Using the unnamed code with HISS, runs at several values of the biaxial strain in the (111) plane are made until the in-plane stress of Mg4TeSe3 (Pm-3m) is within 0.300 GPa of 1.318 GPa. Runs are available only at the following settings: -2, -1, +1 and +2 %.

The first run, at -1 %, gives -1.408 GPa.

At this point the value is too low. We know that more stretching needs more tensile stress. Following that, the next choice is +1 %, and the result is 1.310 GPa. That is within the tolerance of the target, so the search ends after two runs in total.